**Finding the biaxial strain in the (0001) plane at which BN (P6_3/mmc) has a desired band gap**

Calculations with r2SCAN+rVV10 in VASP were used to locate the biaxial strain in the (0001) plane at which the band gap of BN (P6_3/mmc) came to 4.800 eV, within 0.010 eV. Only the settings -2.4, -1.2, 0, +1.2 and +2.4 % were available for the calculations.

At 0 %, the initial run resulted in 4.744 eV. As the value lay below the target and its dependence on the setting was not yet known, a second point at +2.4 % was calculated. It gave 4.618 eV.

A linear estimate based on the last two runs gave about −1.1 %, and the next calculation was made at the nearest setting, −1.2 %. It gave 4.806 eV. This value fell within the tolerance, so the search was concluded after three runs.